### Searching among crystals of three elements for a wanted minimum direct gap

The goal is to find which of 11 crystals of three elements has a minimum direct gap of 2.5 eV, within 0.1 eV. The minimum direct gap is calculated with PBE in FLEUR MaX-R8.1, one candidate at a time. The structures used here come from an earlier relaxation with PBEsol.

Each candidate has a known mean atomic mass. These values are given below.

| candidate | mean atomic mass (u) |
|---|---|
| NbInO4 (I-4m2) | 45 |
| K4HgAs2 (R-3m) | 72 |
| NaSbTe2 (R-3m) | 100 |
| CuBiS2 (Pnma) | 84 |
| ZnBe3O4 (I-42m) | 20 |
| NbInC2 (P6_3mc) | 58 |
| AlBP2 (R3m) | 25 |
| LuTaO4 (Cmmm) | 70 |
| Al2InAs3 (P3m1) | 66 |
| HfTi3O8 (C2/m) | 38 |
| Al3GaO6 (R3) | 25 |

Earlier results for crystals of three elements show a trend. Those with a higher mean atomic mass mostly have a smaller minimum direct gap. We use this to guide the choice.

1. The search begins with NaSbTe2. Its minimum direct gap is 1.1 eV.
2. The value lies below the target. A crystal with a lower mean atomic mass is therefore next. This is K4HgAs2, at 72 u. The result is 0.9 eV.
3. Against the rule of thumb, K4HgAs2 moved the result away from the target. This shows that the mean atomic mass is not all that counts. The search is not finished yet. Since the value is too low, the search moves to a lower mean atomic mass. The next candidate is NbInO4, with 45 u. It gives 2.5 eV.

The target of 2.5 eV is met within the tolerance. The search over crystals took three runs.